We search 11 crystals of 5 elements for a minimum direct gap of 2.694 eV. The tolerance is 0.200 eV. Candidates are calculated one at a time with mBJ in VASP 6.6.1. Structure relaxation was done separately, with PBEsol.

The mean atomic mass is available for all candidates:

| candidate | structure | mean atomic mass (u) |
|---|---|---|
| CdCu4HgSi2Se8 | Pm | 78.45 |
| ZrHfGeSnO8 | I-4 | 49.09 |
| ScAlGaInO6 | R3 | 35.25 |
| HfSiGeSnO8 | I-4m2 | 43.83 |
| Na2AlH4ClO4 | P4/nmm | 14.70 |
| NaLiZrMoO6 | R3 | 31.31 |
| HfSiGePbO8 | P2 | 51.20 |
| HfSi2Ge4SnO16 | C2/m | 37.49 |
| ZnCdCu4Si2Se8 | Pm | 69.99 |
| Li4Zr2SiGeO10 | P-4m2 | 26.16 |
| ZnHgSiSe2S2 | P-4 | 73.73 |

Earlier results on crystals of 5 elements help here. Where the mean atomic mass is higher, the minimum direct gap is mostly smaller. The next candidate is chosen on this basis.

The search begins with Na2AlH4ClO4, which gives 7.834 eV.

The last result is too high. So the next candidate has a higher mean atomic mass: ZnCdCu4Si2Se8, at 69.99 u. It gives 1.222 eV.

The linear estimate from the last two results is a mean atomic mass of about 57.68 u. Among the remaining candidates, HfSiGePbO8 is nearest, with 51.20 u. The result is 2.706 eV.

That crystal meets the target of 2.694 eV. The search ends after three runs.